**Finding the strain along [0001] under uniaxial stress that sets the volume per atom of In6WO12 (R-3)**

Target: a volume per atom of 12.41 Å³ for In6WO12 (R-3), within 0.01 Å³. Setting: strain along [0001] under uniaxial stress. Method: PET-OMAD-S in UPET. Calculations are available only at 0, +1.2, +2.4 and +3.6 %.

At 0 %, the result is 12.36 Å³.
The value so far is too low. Since stretching a crystal usually gives it more volume, the next run uses +1.2 %. It gives 12.41 Å³.
The result lies within the tolerance. The search ends after two runs.